At which biaxial strain in the (100) plane does the in-plane stress of Zr2Nb3C2N3 (I4mm) reach 5.90 GPa, within 1.00 GPa? This is determined by calculations with PET-MAD-S 1.6 in UPET. No settings other than -3, -1.5, +1.5 and +3 % were considered in the calculations.

The value obtained in the first run, at -3 %, is -13.89 GPa. The next run used -1.5 %, which gave -6.46 GPa. This setting was chosen on the side indicated by physics, since more stretching needs more tensile stress and the preceding value was too low. The last two runs, joined by a straight line, place the target at about +1.0 %. At +1.5 %, the nearest setting available, 6.11 GPa is obtained. The target 5.90 GPa is thereby reached within the tolerance, and no further runs were made.